# Selection from crystals of space group Fddd by formation energy

Among 14 crystals of space group Fddd, a formation energy of -0.334 eV/atom (tolerance 0.080 eV/atom) is sought. Each candidate is calculated in turn with PBE+U using VASP. Candidates and their volume per atom, from prior calculations:

```
candidate    volume per atom (Å³)
Cr2HgP2O8                    12.9
GdPt2Rh2                     19.3
BaGdAuSi3                    23.2
Li4Cr2O5                     10.1
Mn2CdO4                      12.5
Gd2TlSi3                     22.3
CaMn2As2O10                  12.4
Mn2ZnO4                      11.3
Ca2VAg3O6                    13.2
BaMn2As2O10                  13.4
Ni2HgP2O8                    12.4
EuIr2C2                      14.7
Mn2HgO4                      12.9
Na3Mn2O4                     14.5
```

Among crystals of space group Fddd, a larger volume per atom mostly goes with a higher formation energy, according to earlier results. The search uses this.

Run 1 is Mn2CdO4. Its formation energy is -1.870 eV/atom.

To bring the value up, GdPt2Rh2 is taken next, with a larger volume per atom of 19.3 Å³. It gives -0.273 eV/atom.

The target value -0.334 eV/atom is met by this crystal, and the search stops.